# ZnCdTeSe (R3m): reaching a target mean nearest-neighbour distance by varying the thickness of a film with (11-20) faces

We vary the thickness of a film with (11-20) faces for ZnCdTeSe (R3m). The goal is a mean nearest-neighbour distance of 2.5187 Å, within 0.0010 Å. The calculations use PET-OMAD-S in UPET 0.3.1. The runs are limited to 6.6, 10.9, 15.3 and 19.7 Å.

The first setting tried is 6.6 Å. It yields 2.4967 Å. The first run was made at an extreme setting. Its result was too low. That leaves only the settings on one side. The next choice is 15.3 Å, which gives 2.5144 Å. The result moved toward the target and stopped short. The next setting is 19.7 Å, further on. It yields 2.5187 Å. The tolerance is met. The search took three runs in total.